To find which of 10 films that contain silicon has an ionisation energy of 6.19 eV within 0.20 eV, calculations with HSE06@PBE in GPAW were carried out candidate by candidate. Prior to these calculations, the structures were relaxed with PBEsol.

The following table gives the band gap of the candidates, taken from earlier calculations.

| candidate | crystal structure | film | band gap (eV) |
|---|---|---|---|
| LaNbSi2O8(100) | I-4m2 | 3.4 Å | 3.5 |
| Si5Ge(010) | Imm2 | 17.4 Å, H-capped | 1.4 |
| SiO2(100) | P4_12_12 | 5.0 Å | 7.6 |
| Si2Ge(11-20) | P-3m1 | 5.8 Å, H-capped | 2.1 |
| GeSiC2(11-20) | R3m | 9.5 Å, H-capped | 3.1 |
| SiGeN2O(001) | P2_1 | 19.3 Å | 4.3 |
| SiC(11-20) | wurtzite | 4.6 Å, H-capped | 4.7 |
| Si3GeBr(010) | – | 13 Å, H-capped, Br at the surface | 1.1 |
| Cs2SiF6(110) | Fm-3m | 6.3 Å | 8.5 |
| Si4Cl(111) | – | 13 Å, H-capped, Cl at the surface | 1.5 |

For films that contain silicon, earlier results indicate that the ionisation energy is mostly higher where the band gap is larger. This was taken into account when the candidates were chosen.

1. The calculation for Si5Ge(010), taken first, gave 4.88 eV.
2. Too low a result led to the choice of a crystal with a larger band gap, namely GeSiC2(11-20) (3.1 eV), which yielded 5.35 eV.
3. As the value fell short of the target, SiC(11-20), whose band gap is larger at 4.7 eV, was calculated next and gave 6.17 eV.

With this, the sought crystal was found after three runs in total.